This search goes through 11 crystals that contain niobium, calculating the transverse speed of sound of each in turn with PET-OMat-S in UPET, until one reaches 4.7 km/s within 0.1 km/s. For guidance, the known mean atomic mass of each candidate appears in the following table.

| candidate | mean atomic mass (u) |
|---|---|
| NbW2CN2 (Cm) | 83.44 |
| NbMn (R-3m) | 73.92 |
| Nb3VB4 (Pm) | 46.61 |
| Nb5CN4 (I4/m) | 53.26 |
| HfTaNbC3 (P-3m1) | 81.40 |
| TiNbSi (P-62m) | 56.29 |
| NbWMoC3 (Amm2) | 68.12 |
| NbSi2 (P6_222) | 49.69 |
| TaNbC2 (Pmm2) | 74.47 |
| Ta3Nb3PN5 (C2) | 76.88 |
| ZrNb2MoN4 (Cm) | 53.63 |

Guiding the choice is a trend from earlier results for crystals that contain niobium: those with a higher mean atomic mass mostly have a lower transverse speed of sound.

First up: NbMn, with a transverse speed of sound of 1.8 km/s. With the value too low, Nb3VB4 is tried next for its lower mean atomic mass of 46.61 u. Result: 5.2 km/s. Drawing a straight line through the last two points suggests a mean atomic mass of roughly 50.63 u, so NbSi2 (49.69 u) is next. It gives 4.7 km/s. NbSi2 meets the target of 4.7 km/s with 4.7 km/s, after three runs.